# Solution: choosing the biaxial strain in the (0001) plane that gives Ti3Nb2C2N3 (R3m) its wanted volume per atom

Question: which biaxial strain in the (0001) plane gives Ti3Nb2C2N3 (R3m) a volume per atom of 10.56 Å³, within 0.01 Å³? It is answered by runs with MACE-MPA-0 in MACE 0.3.16. Only the following settings are available: 0, +0.75, +1.5 and +2.25 %.

At 0 %, the first run gives 10.32 Å³. Known from physics: stretching a crystal usually gives it more volume. With the current value too low, the search moves to +0.75 % and obtains 10.40 Å³. Next comes +2.25 %, the available setting nearest to +2.25 %, where a straight line through the last two runs reaches the target. It gives 10.57 Å³. This is within the tolerance, so the search ends here.